### Selecting one of the crystals of space group P-42_1m that contain oxygen by its mean nearest-neighbour distance

Calculations with PBEsol in VASP are run on 13 crystals of space group P-42_1m that contain oxygen, one after the other, until one has a mean nearest-neighbour distance of 1.799 Å within 0.009 Å.

The table below gives the known mean atomic mass for each candidate.

```
candidate   mean atomic mass (u)
TaNbO4                        56
VGeO4                         31
TaMoO4                        57
Sc2Si3N4O3                    23
AlBiO4                        50
VAlO4                         24
Ta2CuO6                       58
Y2Si3N4O3                     31
NbWO4                         57
VCr2O6                        28
Sr2MgSn2O7                    46
HfGeO4                        53
Ta2PdO6                       63
```

For crystals of space group P-42_1m that contain oxygen, a higher mean atomic mass mostly goes with a larger mean nearest-neighbour distance. The choice of candidate follows this.

First candidate: VGeO4. Result: 1.902 Å. To bring the value down, a crystal with a lower mean atomic mass is chosen. This is Sc2Si3N4O3 (23 u), which gives 1.756 Å. Drawing a straight line through the last two results gives a mean atomic mass near 25 u. Next is VAlO4, with 24 u. It gives 1.804 Å. That is within the tolerance, so this crystal is the one sought. The search took three runs.